Target: a volume per atom of 13.800 Å³ ± 0.030 Å³ for ScPb2SbO6 (P4/mmm). Setting varied: biaxial strain in the (100) plane. Method: PBE, run in the unnamed plane-wave code. Runs are possible only at the following settings: 0, +1.2, +2.4 and +3.6 %.

A first run at +3.6 % yields 14.418 Å³.

The result so far is too high. As stretching a crystal usually gives it more volume, the search moves to +2.4 %, which yields 14.204 Å³.

A straight line through the last two runs reaches the target at about +0.1 %. The nearest available setting is 0 %, which gives 13.783 Å³.

That is within the tolerance. The search stops here, after three runs.